NiSi2 (fluorite): setting the density by varying the share of Ni replaced by Co

For NiSi2 (fluorite), the share of Ni replaced by Co is sought at which the density comes to 4.959 g/cm³ (within 0.006 g/cm³). Calculations with PET-OMat-S in UPET were used for this. The available settings are limited to 0, 25, 50, 75 and 100 %.

The first run, at 25 %, gives 4.857 g/cm³.

This is too low, and from one run the direction to go is not known, so a second run is made at 75 %. It gives 4.959 g/cm³.

The target of 4.959 g/cm³ is thus met within tolerance, and the search stops here.